This search targets a volume per atom of 11.165 Å³ (within 0.005 Å³) for Li12Au4SO11 (Amm2), varying the strain along [010] under uniaxial stress. All runs use PET-MAD-S 1.6 in UPET. Runs can be performed at -0.75, 0, +0.75 and +1.5 %, but not at any intermediate setting.

The first calculation, at 0 %, yields 11.197 Å³.
The value we have is too high, and stretching a crystal usually gives it more volume. This places the next run at -0.75 %, which returns 11.164 Å³.
That result meets the target of 11.165 Å³ within the tolerance, and we stop after two runs.
Between the calculated points, a value of exactly 11.165 Å³ corresponds to about -0.727 %.